**Density of GaB5P2N4 (Cm) tuned by pressure**

The question was at which pressure the density of GaB5P2N4 (Cm) came to 2.87 g/cm³, within 0.01 g/cm³. This was answered by PET-OMAD-S+D3(BJ) calculations in UPET. We could run the calculations at 0, 0.5, 1 and 2 GPa, and at no other settings.

First run at 0 GPa: 2.75 g/cm³. Since the value was too low and pressure raises the density, the setting was moved to 0.5 GPa. That run gave 2.81 g/cm³. Fitting a straight line to the last two runs gave about 1.00 GPa. The closest setting on hand, 1 GPa, was run next and gave 2.87 g/cm³. The result lay within the tolerance, so the search stopped there.

The full list of runs, in order of execution, is given below.

| pressure (GPa) | density (g/cm³) |
|---|---|
| 0 | 2.75 |
| 0.5 | 2.81 |
| 1 | 2.87 |